## Searching crystals of space group I-42m for a chosen band gap

The question is which of 12 crystals of space group I-42m has a band gap of 2.38 eV, within 0.10 eV. We calculate the band gap with HSE06@PBE in GPAW, one candidate at a time. Before these calculations, the crystal structures had already been relaxed with PBEsol.

The mean atomic mass of every candidate is known in advance, so here it is.

| candidate | mean atomic mass (u) |
|---|---|
| BaAg2GeS4 | 69.24 |
| Na2CdSnTe4 | 98.44 |
| GaAl3N4 | 25.84 |
| RbAg2PS4 | 57.55 |
| KLaSn2O6 | 51.14 |
| NaLaHf2O6 | 61.49 |
| MgZn3Se4 | 67.04 |
| Ga4As2PN | 59.21 |
| CdAg2SiSe4 | 84.01 |
| Al3InAs4 | 61.93 |
| SrLi2SnS4 | 43.56 |
| K6ZnCdH10 | 23.47 |

We can lean on what is known for crystals of space group I-42m. There, those with a higher mean atomic mass have mostly shown a smaller band gap, and this guides the choice.

1. Let's begin with Al3InAs4. Its band gap is 2.10 eV.
2. The result is below the target, so we pick a crystal with a lower mean atomic mass, namely RbAg2PS4 at 57.55 u, and get 2.33 eV.

Since the result is within the tolerance of the target value, this is the crystal we wanted.